### Candidates among crystals that contain indium for a set band gap

We want a crystal among 11 crystals that contain indium whose band gap is 0.35 eV to within 0.07 eV. Each candidate is calculated separately with LDA in VASP 6.6.1. Earlier calculations give the mean nearest-neighbour distance of each candidate:

```
candidate             mean nearest-neighbour distance (Å)
ScInN2 (Pmmn)                                      2.2223
LuIn2Bi2As (P-6m2)                                 2.7332
GaIn6P7 (R3)                                       2.4578
GaIn7As2P6 (Pm)                                    2.4878
InAgO2 (R-3m)                                      2.0652
ScGa2InO6 (P-3m1)                                  1.9618
Al2In2As3N (R3m)                                   2.3369
In2Pt (antifluorite)                               2.7374
AlGa4InN6 (Cm)                                     1.9271
Al2Ga2InAs5 (R3m)                                  2.4501
In2Au (antifluorite)                               2.8020
```

The choice follows a trend from earlier results for crystals that contain indium: where the mean nearest-neighbour distance is larger, the band gap is mostly smaller.

1. For ScGa2InO6, the first candidate, the calculated band gap is 2.28 eV.
2. The result lies above the target. A crystal with a larger mean nearest-neighbour distance comes next, In2Pt (2.7374 Å), and gives 0.00 eV.
3. This is too low, so the next candidate has a smaller mean nearest-neighbour distance: GaIn7As2P6, at 2.4878 Å. It gives 0.36 eV.

This is the crystal the search was looking for. It took three runs.